### The share of B replaced by In at which BN (zinc blende) reaches a given density

The task here is to find the share of B replaced by In at which the density of BN (zinc blende) comes to 6.58 g/cm³, within 0.20 g/cm³. We answer it by calculation with LDA in GPAW 26.7.0. For this question the available settings are 0, 25, 50, 75 and 100 %, and the answer must be drawn from among them.

A first calculation at 100 % yields 7.14 g/cm³. The first run used a setting at one end of the available range, and its value came out too high. Only the settings on one side of it therefore remain, and the next is 50 %, which gives 6.63 g/cm³. This lies within the tolerance of the target, so the search ends after two runs.